Biaxial strain in the (001) plane required for a given maximum zone-centre phonon frequency without LO shift of TiN (rock salt)

The aim is to find the biaxial strain in the (001) plane at which the maximum zone-centre phonon frequency without LO shift of TiN (rock salt) reaches 529.78 cm⁻¹, within 2.00 cm⁻¹. This is determined with PBE calculations in Quantum ESPRESSO. Runs are available at 0, +1.2, +2.4 and +3.6 % and at no intermediate or further settings.

The first calculation is done at 0 % and gives 506.73 cm⁻¹. With the first run at the edge of the range giving too low a value, the search could only move in one direction. +2.4 % was therefore used next and gave 529.07 cm⁻¹. The result is within the tolerance, which ends the search. In total, two runs were needed.